## Adjusting share of Ru replaced by Ni in AlRu (CsCl type) until the volume per atom matches the target

Using PBEsol in VASP, I vary the share of Ru replaced by Ni until the volume per atom of AlRu (CsCl type) is 12.80 Å³ to within 0.07 Å³. The settings open to me are 0, 25, 50, 75 and 100 %, and nothing else.

At 75 % the result is 12.14 Å³. The value is below the target. To find out which way to move, I ran 50 %, which gives 12.46 Å³.

The linear estimate from the last two runs is about 23 %. I used 25 %, the closest setting, and got 12.84 Å³. Close enough to 12.80 Å³. Search done.